This entry documents a search for the pressure at which BiSbTe2Se (R3m) attains a mean nearest-neighbour distance of 3.03 Å (tolerance 0.01 Å), using PBE+D3 in CP2K 2026.2. Calculations are available only at the following settings: 0, 1.5, 3 and 6 GPa.

Starting at 6 GPa, the value obtained is 2.98 Å.

As pressure usually brings the atoms closer together, and the value obtained so far was too low, the search continued with 1.5 GPa. The result was 3.03 Å. The search therefore ends, having required two runs in total.